This search looks for the biaxial strain in the (0001) plane that brings the volume per atom of AlNi (R-3m) to 12.9 Å³, with a tolerance of 0.1 Å³, using PBE calculations run in GPAW. We were able to run the calculations at 0, +1.5, +3 and +4.5 %, and at no other settings.

The first run, at 0 %, gives 12.6 Å³. With the value too low, the choice of the next setting follows from the fact that stretching a crystal usually gives it more volume. Accordingly, +1.5 % is tried next, and it yields 12.9 Å³. The result is close enough to the target of 12.9 Å³, and the search stops after two runs.